A search among crystals of space group P3m1 for a given density: progress report

Among 9 crystals of space group P3m1, we want one with a density of 5.401 g/cm³, accepting a deviation of up to 0.100 g/cm³. The candidates are run one by one with PBE+D3(BJ) in VASP 6.6.1. For each candidate we already know the mean atomic mass, as shown below.

| candidate | mean atomic mass (u) |
|---|---|
| TiPt3Se2S6 | 81.95 |
| Hf2TeS3 | 96.79 |
| TaBrN | 91.62 |
| Zr2TeS3 | 67.70 |
| ZrTeSe | 99.27 |
| Ti2TeS3 | 53.25 |
| ZnSnO2 | 54.02 |
| VInTe3 | 109.71 |
| ScBP2 | 29.43 |

Earlier results for crystals of space group P3m1 show that those with a higher mean atomic mass mostly have a higher density. We use this to guide the choice of candidates. For the first candidate, ScBP2, the result is 3.490 g/cm³. Since the value is too low, we picked Zr2TeS3, which has a higher mean atomic mass of 67.70 u. The result is 4.744 g/cm³. The last two results define a straight line that reaches the target at a mean atomic mass of about 87.75 u. Among those left, TaBrN is closest (91.62 u), and its result is 8.879 g/cm³. That is too high, so the next candidate should have a lower mean atomic mass. We chose TiPt3Se2S6, whose mean atomic mass is 81.95 u, and it gives 7.357 g/cm³. After four runs, we stop here without a suitable crystal. To meet the target of 5.401 g/cm³, the mean atomic mass should lie between 67.70 u and 81.95 u, as both our results and the search rule indicate. No remaining candidate has mean atomic mass in that interval. The closest we came was Zr2TeS3, with 4.744 g/cm³.